At which pressure does the band gap of MnCuO2 (P-1) equal 0.72 eV, within 0.01 eV? Calculations with LAK in VASP 6.6.1 settle it. All structures had first been relaxed with PBEsol. Settings are fixed in advance. They are 0, 2.5, 5 and 10 GPa, and runs are possible at these only.

The first run is at 0 GPa. It gives 0.94 eV. Run one sat at the edge of the available settings. It came out too high. The remaining candidates all lie on one side. Next is 2.5 GPa. Its value is 0.90 eV. Right direction, too small a step. The search continues at 5 GPa. It gives 0.84 eV. A linear estimate from the last two runs points to about 10.0 GPa. The closest setting that can be used is 10 GPa. The result there is 0.72 eV. This is within the tolerance. The search ends.